Which of 13 crystals that contain nickel has a density of states near the Fermi level of 0.66 states/eV per atom, within 0.02 states/eV per atom? We answer this one candidate at a time. Each calculation uses revPBE in GPAW. The structures used here come from a relaxation with PBEsol. The mean atomic mass is known for all candidates. The table gives it.

\begin{tabular}{lrr}
\hline
candidate & structure & mean atomic mass (u) \\
\hline
Co3NiSi4 & R3 & 43.48 \\
Hf3NiSi4 & Pm & 88.31 \\
FeCoNiPd & Pmmm & 69.97 \\
Al4Ni3 & C2/m & 40.57 \\
Ni2Si & P6\_3/mmc & 48.49 \\
FeCoNiPt & Pmmm & 92.14 \\
CoNiSi4 & P4/mmm & 38.33 \\
Li4NiPdAs4 & C2/m & 49.26 \\
CoNiRuSi6 & Imm2 & 43.02 \\
NiPtRuSi6 & Imm2 & 58.15 \\
Ni2SiGe & Pmn2\_1 & 54.53 \\
Fe2Co3Ni3 & P-4m2 & 58.07 \\
NiPd & P-3m1 & 82.56 \\
\hline
\end{tabular}

Earlier results for crystals that contain nickel show a pattern. Those with a higher mean atomic mass mostly have a higher density of states near the Fermi level. This guides the choice. The search begins with NiPd. It gives 1.90 states/eV per atom. Too high. The next candidate needs a lower mean atomic mass. We take Al4Ni3, at 40.57 u. The result is 0.50 states/eV per atom. Draw a straight line through the last two points. It meets the target near a mean atomic mass of 45.37 u. Co3NiSi4 is closest, at 43.48 u, and yields 0.39 states/eV per atom. This result of Co3NiSi4 runs against the guide. So the mean atomic mass is not the only thing that counts. We go on with the search. To raise the value, the next choice has a higher mean atomic mass: Ni2SiGe, with 54.53 u, giving 0.26 states/eV per atom. The value for Ni2SiGe moved further from the target. The tendency with mean atomic mass does not hold here. The search proceeds. To raise the result, the next candidate has a higher mean atomic mass: FeCoNiPd at 69.97 u, yielding 0.66 states/eV per atom. The result meets 0.66 states/eV per atom. So this crystal is the answer.